### Finding a crystal with the wanted elastic constant C44 among crystals that contain tantalum

We look for a crystal with an elastic constant C44 of 77.6 GPa, give or take 5.0 GPa, among 13 crystals that contain tantalum. The elastic constant C44 is computed for one candidate after another, with PET-OMat-S in UPET.

For each candidate, the formation energy from earlier calculations is as follows.

| candidate | structure | formation energy (eV/atom) |
|---|---|---|
| Ta4CN2 | I-4m2 | -0.8627 |
| TaSi2Ge2C | P3m1 | 0.3025 |
| TiTa8AlC6 | P-6m2 | -0.5800 |
| Ta8Cr | I4/mmm | 0.0245 |
| Ta2Nb2WSi5 | R-3m | 0.0063 |
| HfTaC2 | P-6m2 | -0.5961 |
| TaNbWC3 | I4mm | -0.2978 |
| TaMnAlRh | F-43m | -0.5713 |
| TaTlPt | half-Heusler | -0.0560 |
| TiTaNb4N6 | P3m1 | -1.0585 |
| Y4TaN5 | I4 | -1.6426 |
| Ti2TaC2N | P-3m1 | -1.1359 |
| TaSi7C8 | R3m | -0.1653 |

Among crystals that contain tantalum, a higher formation energy has mostly gone with a lower elastic constant C44 in earlier results. We use that to guide the choice.

1. We start with HfTaC2, which gives an elastic constant C44 of 137.5 GPa.
2. The value lies above the target, and Ta8Cr, whose formation energy of 0.0245 eV/atom is higher, is tried next. The result is 35.0 GPa.
3. From a straight line through the last two results, the target lies at a formation energy of about -0.2334 eV/atom. The best match left is TaNbWC3, with -0.2978 eV/atom, and it gives 130.9 GPa.
4. Drawing a straight line through the last two points, the target should sit at a formation energy near -0.1187 eV/atom. The closest remaining candidate is TaSi7C8 at -0.1653 eV/atom, which gives 85.8 GPa.
5. A linear estimate based on the last two results gives a formation energy of roughly -0.1412 eV/atom. Among those left, TaTlPt is closest at -0.0560 eV/atom. Its result is 60.6 GPa.

We are closing this search with no hit. Judging by the results so far and the rule we searched by, the formation energy of the wanted crystal should lie between -0.1653 eV/atom and -0.0560 eV/atom. None of the untried candidates has a formation energy in that interval. The closest was TaSi7C8, with 85.8 GPa.